**Selecting among crystals with the rock-salt structure that contain nitrogen by their maximum zone-centre phonon frequency without LO shift**

The question addressed here is which of 14 crystals with the rock-salt structure that contain nitrogen reaches a maximum zone-centre phonon frequency without LO shift of 268.8 cm⁻¹, allowing a deviation of 8.0 cm⁻¹. Candidates were calculated singly with SevenNet-0 in SevenNet.

The following table lists the mean nearest-neighbour distance of each candidate, taken from earlier calculations.

| candidate | mean nearest-neighbour distance (Å) |
|---|---|
| ZrN | 2.31 |
| YN | 2.46 |
| ScN | 2.26 |
| TmN | 2.41 |
| HfN | 2.27 |
| LuN | 2.38 |
| TiN | 2.13 |
| VN | 2.06 |
| InN | 2.36 |
| LaN | 2.65 |
| TaN | 2.21 |
| NbN | 2.23 |
| MoN | 2.18 |
| CrN | 2.08 |

In earlier results for crystals with the rock-salt structure that contain nitrogen, crystals with a larger mean nearest-neighbour distance have mostly shown a lower maximum zone-centre phonon frequency without LO shift. This observation is used to choose among the candidates.

The search begins with YN, which gives 238.8 cm⁻¹. The next candidate is TmN, selected for its smaller mean nearest-neighbour distance of 2.41 Å, since the previous value was too low. Its result is 250.8 cm⁻¹. Linear estimate from the last two points: target at a mean nearest-neighbour distance of about 2.34 Å. Closest remaining candidate: InN, at 2.36 Å. Result: 267.3 cm⁻¹. This is the crystal that was looked for, and the search concludes after three runs.